## A search for a given Young's modulus among crystals of three elements

The goal is a Young's modulus of 74.19 GPa, within 7.00 GPa. There are 11 crystals of three elements to choose from, and each is calculated with MACE-MPA-0 in MACE only when needed.

Earlier calculations give the volume per atom of each candidate, listed in the table below.

| candidate | structure | volume per atom (Å³) |
|---|---|---|
| Sr3Pt2O7 | C2/m | 14.0 |
| SiGe6Sn3 | R3m | 26.4 |
| Hf3Si3N8 | R-3m | 11.0 |
| TaMoO4 | Cmmm | 12.5 |
| CaZn3O4 | P3m1 | 13.8 |
| Cu5AgSn2 | Pm | 15.3 |
| VCoSi2 | P2_1 | 12.0 |
| Y2Te2O | P-6m2 | 27.8 |
| CoRuSi4 | P4/mmm | 13.9 |
| Mg5HgO6 | C2/m | 10.6 |
| LuCo4Ni | P-6m2 | 13.5 |

The choice is guided by earlier results for crystals of three elements, where a lower Young's modulus is mostly found together with a larger volume per atom.

As a first candidate, SiGe6Sn3 gives 65.85 GPa. The result is too low, so the search moves to a smaller volume per atom. For Cu5AgSn2, with 15.3 Å³, the value is 74.64 GPa. That is within the tolerance, so this crystal is the answer, found after two runs.